Adjustment of the biaxial strain in the (0001) plane to reach a chosen minimum direct gap for ZnSiN2 (P3m1)

For ZnSiN2 (P3m1), we look for the biaxial strain in the (0001) plane giving a minimum direct gap of 0.55 eV, accepting results within 0.01 eV. The calculations use PBE in GPAW. No intermediate settings are available, as runs are limited to 0, +0.75, +1.5 and +2.25 %.

Starting at 0 % gives a value of 0.61 eV. The first run used a setting at the end of the available range, and its result was too high. Only settings on one side therefore remain, and the next to try is +0.75 %, which gives 0.55 eV. This meets the target of 0.55 eV within the tolerance, which concludes the search.